The aim is to find, among 13 crystals that contain cadmium, one with a Young's modulus of 96.65 GPa, to within 3.00 GPa. Candidates are calculated one after another with PBE, using VASP 6.6.1.

The volume per atom of each candidate is known from earlier calculations:

\begin{tabular}{lrr}
\hline
candidate & structure & volume per atom (Å³) \\
\hline
CdPbTe2 & R-3m & 31.937 \\
Cd2SnO4 & spinel & 14.505 \\
ZnBe2CdTeSe3 & Pmm2 & 22.982 \\
Mg4CdO5 & Immm & 10.516 \\
KCdCl3 & cubic perovskite & 29.049 \\
CdO & P6\_3mc & 17.115 \\
ZnCd4TeSe4 & R3m & 29.765 \\
ZnCd & WC type & 19.290 \\
Zn2Cd4TeS5 & P3m1 & 25.616 \\
Zn3Cd2SeS4 & R3m & 23.169 \\
ZnCdSe2 & I-42d & 26.504 \\
LiMgCdPd & F-43m & 17.286 \\
Li2LaCd & Heusler & 23.393 \\
\hline
\end{tabular}

For crystals that contain cadmium, earlier results suggest that volume per atom and Young's modulus move in opposite directions: a larger volume per atom usually means a lower Young's modulus. This is how the candidates are chosen. For Zn3Cd2SeS4, the first candidate, the result is 61.79 GPa. That is below the target, so the next candidate has a smaller volume per atom: ZnCd, at 19.290 Å³. It gives 28.78 GPa. For ZnCd the value went the wrong way. This shows that volume per atom is only a rough guide, and the search continues. Since the value lies below the target, we take Mg4CdO5, whose volume per atom is smaller at 10.516 Å³. Its result is 224.45 GPa. A linear estimate through the last two points gives a volume per atom of about 16.247 Å³. The remaining crystal closest to that is CdO, at 17.115 Å³. It comes out at 53.45 GPa. A straight line through the last two results puts the target at a volume per atom of about 15.448 Å³. Of the crystals left, Cd2SnO4 comes nearest, at 14.505 Å³, and gives 97.06 GPa. That matches the target 96.65 GPa within the tolerance, and the search ends after five runs.